**Finding a crystal with a given elastic constant C11 among crystals of three elements**

Among 12 crystals of three elements, the one with an elastic constant C11 of 93 GPa is to be found, to within 10 GPa. The candidates are calculated one at a time in MACE with MACE-MPA-0. The table below gives the mean nearest-neighbour distance for each candidate, as obtained in earlier calculations.

| candidate | mean nearest-neighbour distance (Å) |
|---|---|
| TaNb5N6 (P-6) | 2.08 |
| La3InC (Pm-3m) | 2.80 |
| BaAu4Sb2 (R-3m) | 2.86 |
| Al6C3O2 (R-3m) | 1.93 |
| Co3NiRu4 (P4/mmm) | 2.54 |
| Mg4As2Se (P-6m2) | 2.55 |
| GaInS3 (R-3) | 2.46 |
| Mg4TeS3 (P3m1) | 2.52 |
| Zr3CrN4 (R-3m) | 2.22 |
| CrFeAs (P4/nmm) | 2.43 |
| LaNbC2 (P4/mmm) | 2.46 |
| Ni2SeS (P-6m2) | 2.43 |

From earlier results it is known that, for crystals of three elements, the elastic constant C11 is mostly lower when the mean nearest-neighbour distance is larger. This rule, which is limited to crystals of three elements, is followed here.

The calculation is first made for TaNb5N6, giving 444 GPa.

The result lies above the target. For this reason La3InC is taken next, as its mean nearest-neighbour distance is larger (2.80 Å). A value of 90 GPa is obtained.

With this crystal the target is reached, so no further candidates need to be calculated.